Among 11 crystals of space group P6_3/mmc, the one with a volume per atom of 16.3 Å³, within 0.7 Å³, is sought. The volume per atom is calculated for one candidate at a time with PBE in VASP 6.6.1. The table below summarizes the mean atomic mass of each candidate, which does not need to be calculated.

```
candidate,mean atomic mass (u)
DyNi9Au2,90.39
Dy3Ni3Ir2,131.00
Cr4AlC3,33.87
WP2,81.93
CsCdBr3,97.01
Mg3Mn3Al7,32.82
Dy2FeSn3,122.83
V3Mn3Ga5,60.57
MgAg2Pb,111.81
Ti2AlN,34.18
SrMg3,40.13
```

In earlier results for crystals of space group P6_3/mmc, the mean atomic mass and the volume per atom mostly increase together. This relation, limited to crystals of space group P6_3/mmc, served as a guide in the search. A first calculation is performed for V3Mn3Ga5 and yields a volume per atom of 14.4 Å³. With the result below the target, WP2 is selected next for its higher mean atomic mass of 81.93 u. This yields 16.8 Å³. This is within the tolerance of the target, 16.3 Å³, and this crystal is therefore identified as the one sought. The search ended after two runs.